The search covers 16 crystals that contain nitrogen, with the aim of finding a Young's modulus of 282.98 GPa (tolerance 10.00 GPa). Candidates were calculated one after another with PET-MAD-S 1.6 in UPET.

Earlier calculations give the following values of the formation energy for the candidates.

```
candidate   structure  formation energy (eV/atom)
AlInSbN          P3m1                       −0.11
Al3GaPN3           Cm                       −0.98
RuWN           P4/nmm                       −0.08
Sc3ZrN4         Pm-3m                       −2.20
Zr2Nb2CN         P4mm                       −0.73
Ga3In2N5           C2                       −0.42
YAlN2           P-4m2                       −1.45
AlGa3Sb2N2         Cm                       −0.11
Al3Ga3AsN5       P3m1                       −0.84
LuScInN3         I4mm                       −1.42
Hf2Ti6CN3        C2/m                       −1.26
ZrHfTi3N5        Imm2                       −1.94
YGa2InN4         P3m1                       −0.66
Al6GaInN8          Pm                       −1.30
Hf5C2N3        I4/mmm                       −1.65
Hf4NbN5        I4/mmm                       −1.77
```

Within crystals that contain nitrogen, earlier results link a higher formation energy to a lower Young's modulus in most cases. The candidates were chosen on this basis.

The calculation for AlInSbN, taken first, yields 80.61 GPa.

To raise the result, a candidate with a lower formation energy was selected: LuScInN3, with −1.42 eV/atom. It gives 315.27 GPa.

Connecting the last two results by a straight line gives a formation energy of about −1.24 eV/atom for the target. The next candidate, Hf2Ti6CN3 (−1.26 eV/atom), gives 257.83 GPa.

Linear estimate: a formation energy of about −1.33 eV/atom. Nearest remaining candidate: Al6GaInN8, with −1.30 eV/atom. Result: 282.40 GPa.

The target is met by Al6GaInN8, which gives 282.40 GPa. The search took four runs.